**Which of the crystals of space group Pmm2 meets the estimated Vickers hardness target**

The question is which of 10 crystals of space group Pmm2 reaches an estimated Vickers hardness of 4.64 GPa, within 0.08 GPa. Candidates are calculated one after another using PBE in VASP 6.6.1. From earlier calculations, formation energy for each candidate is as follows.

| candidate | formation energy (eV/atom) |
|---|---|
| AlGaIn2As4 | −0.309 |
| AlGaIn2P4 | −0.359 |
| Al5GaAs3P3 | −0.520 |
| AlGaIn2Sb4 | −0.128 |
| Al3InSbAs2P | −0.350 |
| Al4SbAs2P | −0.414 |
| Ga4SbAsP2 | −0.290 |
| Al3BAs2P2 | −0.297 |
| Al2In2SbAs2P | −0.286 |
| Al4As3P | −0.518 |

The choice follows earlier results for crystals of space group Pmm2: those with a higher formation energy mostly have a lower estimated Vickers hardness. First candidate: AlGaIn2P4, with an estimated Vickers hardness of 5.84 GPa. The value lies above the target. A higher formation energy is called for, and Al2In2SbAs2P, at −0.286 eV/atom, gives 4.63 GPa. Al2In2SbAs2P meets the target with 4.63 GPa, after two runs.